We are looking among 10 crystals that contain oxygen for one with an effective electron mass of 0.600 mₑ, to within 0.020 mₑ. Each candidate is calculated separately with PBE in FLEUR MaX-R8.1. The atomic positions and cell shapes used here were obtained earlier with r2SCAN. From earlier calculations we already know the band gap of every candidate. Here they are:

| candidate | band gap (eV) |
|---|---|
| ScInO3 (R32) | 2.9 |
| Sr2Cl2O (Cmmm) | 3.5 |
| SrCaSn2O6 (Fm-3m) | 1.6 |
| Ba2TiPbO6 (Fm-3m) | 1.5 |
| SrTi2PbO6 (Fm-3m) | 2.0 |
| Mg2ZrHfO6 (Fm-3m) | 0.8 |
| Ba2HfTiO6 (Fm-3m) | 2.5 |
| NaBiSO (I4_1md) | 0.4 |
| BaZrO3 (cubic perovskite) | 3.2 |
| SrSn2PbO6 (Fm-3m) | 1.4 |

A useful guide for crystals that contain oxygen: in earlier results, a larger band gap mostly came with a larger effective electron mass. We choose candidates with this in mind.

We start with BaZrO3, which gives 0.504 mₑ. Since we fell short, we look for a larger band gap. Sr2Cl2O, at 3.5 eV, gives 0.596 mₑ. That is close enough to 0.600 mₑ, and this crystal is the one we were after.